To determine the biaxial strain in the (001) plane at which ScGa3O6 (Cm) attains a mean nearest-neighbour distance of 1.897 Å, within 0.001 Å, a series of PBE calculations was carried out in CP2K. Calculations are available only at -3.6, -2.4, -1.2 and 0 %, so the search is confined to these settings.

A first run at 0 % produces 1.906 Å. It is known that stretching a crystal usually moves its atoms apart. As the result so far was too high, the search continued with −2.4 %, yielding 1.897 Å. This lies within the tolerance, and the search ended there.